Let's find, for Ti2Ga (P6_3/mmc), the thickness of a film with (10-10) faces at which the density of states near the Fermi level is 2.1 states/eV per atom, allowing 0.1 states/eV per atom either way. The calculations are done with PBEsol in VASP 6.6.1. Here the choice is fixed in advance: a run is possible at 3.9, 7.8, 11.6 and 15.5 Å and at no other setting.

At 11.6 Å, the first calculation comes out at 1.5 states/eV per atom. This falls short of the target. One result alone doesn't tell us which way to go, so a second run at 7.8 Å follows and gives 1.6 states/eV per atom. The last step helped, but only partly, so we push on to 3.9 Å and get 2.1 states/eV per atom. Here the result is inside the tolerance, and the search is done after three runs.